### On the biaxial strain in the (0001) plane at which Sb (R-3m) attains a set volume per atom

Sought: the biaxial strain in the (0001) plane at which the volume per atom of Sb (R-3m) reaches 30.442 Å³, within 0.030 Å³. This is answered by calculations with PBEsol in VASP. Calculations are possible at 0, +0.75, +1.5 and +2.25 % and at no other setting.

First, 0 % is tried, giving 29.806 Å³.

So far the result is too low. It is known that stretching a crystal usually gives it more volume. The next setting was therefore +1.5 %, which gave 30.216 Å³.

The last two runs, joined by a straight line, point to about +2.33 %. At +2.25 %, the nearest available, 30.425 Å³ is obtained.

This is within the tolerance of the target, and the search ends.